This page tracks a search for the pressure that brings the lattice parameter b of In5AgTe8 (C2) to 12.25 Å within 0.02 Å, with each run done in VASP at the PBEsol level. Runs are only possible at the following settings: 0, 1, 2 and 3 GPa.

A first run at 0 GPa comes out at 12.37 Å. Our current value is too high. Physics points the way here: pressure usually shortens the lattice parameters. Following that, we moved to 2 GPa and obtained 12.13 Å. From a straight line through the previous two points, the target should lie at roughly 1.0 GPa. Running at the nearest setting, 1 GPa, gives 12.24 Å. With that, the result sits within the tolerance of the target, and the search closes after three runs.